## Selecting one of the crystals of space group I-4m2 that contain tin by its density

Out of 13 crystals of space group I-4m2 that contain tin we seek one whose density is 4.94 g/cm³ to within 0.10 g/cm³, computing the density for one candidate at a time with PBEsol in VASP.

The table gives the known mean atomic mass of all candidates.

```
candidate,mean atomic mass (u)
GeSn2,103
SnBiO4,65
CuAg2Sn,99
SnAs2Te4,111
Sc2SnTe4,103
Si2SnC3,35
YInMoSnS8,56
CaCoNiSn2,79
SnSbO4,51
In2SnSe4,95
Si4Sn,46
Si2GeSn3,81
SnAsO4,43
```

In earlier results for crystals of space group I-4m2 that contain tin, those with a higher mean atomic mass mostly also had a higher density. This trend is used to decide which candidate to try next.

The first candidate is YInMoSnS8, with a density of 3.77 g/cm³.

Since the value is too low, the next crystal should have a higher mean atomic mass. The choice is Si2GeSn3, at 81 u, and it yields 4.91 g/cm³.

With this the search is complete. This crystal meets the target of 4.94 g/cm³ within the tolerance.